### Search among crystals of space group Pm-3m that contain arsenic for a crystal with a set volume per atom

Among 12 crystals of space group Pm-3m that contain arsenic, a crystal with a volume per atom of 20.32 Å³, within 0.50 Å³, is sought. Candidates are calculated one after the other with PBE in VASP. Known values of the mean atomic mass are available for every candidate, as listed here.

```
candidate  mean atomic mass (u)
Ca3GeAs                    53.6
Sn4AsP3                    80.3
Sn4As3P                    91.3
Mn3AsC                     50.3
Ca3AsN                     41.8
La4As3N                    99.3
La4AsN3                    84.1
As                         74.9
ScSn3As4                   87.6
Ge5As3                     73.5
GaAl3As4                   56.3
La4SbAs3                  112.8
```

Earlier results for crystals of space group Pm-3m that contain arsenic show that those with a higher mean atomic mass mostly have a larger volume per atom. This trend is used to guide the choice of candidates.

A first calculation was made for ScSn3As4, giving 23.70 Å³.

That is too high, so the next candidate should have a lower mean atomic mass: As, with a mean atomic mass of 74.9 u. It gives 20.55 Å³.

This crystal is therefore taken to be the one sought, and the search is concluded after two runs.